**Screening of sheets that contain tellurium for a target electron affinity**

The target is an electron affinity of 4.20 eV, with a tolerance of 0.05 eV, and the candidates are 13 sheets that contain tellurium. Their electron affinity is calculated individually with HSE06 in VASP. The structures used here are those obtained earlier by relaxation with rev-vdW-DF2. The following table lists the candidates together with their band gap, taken from earlier calculations.

```
candidate          form  band gap (eV)
Sn2TeSe    single layer          0.682
Sb4Te3Se3  single layer          0.960
Sb2Te2Se       2 layers          0.488
Pb2TeSe    single layer          1.341
SnSb2Te4   single layer          0.819
FeTe2C2N2  single layer          2.326
PbSb2Te4       2 layers          0.645
GeBi2Te4       2 layers          0.991
ZnBi2Te4   single layer          0.969
VTe2       single layer          0.637
GeSb2Te4       2 layers          0.616
MoTe2          4 layers          1.262
Ge2TeSe    single layer          0.905
```

For sheets that contain tellurium, previous calculations indicate that the electron affinity is mostly smaller where the band gap is larger. The candidates are selected on this basis.

The first calculation, for Sb2Te2Se, yields an electron affinity of 4.58 eV. The value lies above the target. Choosing a larger band gap, the next candidate is SnSb2Te4 at 0.819 eV, giving 4.23 eV. This is the crystal that was looked for, and the search stops here.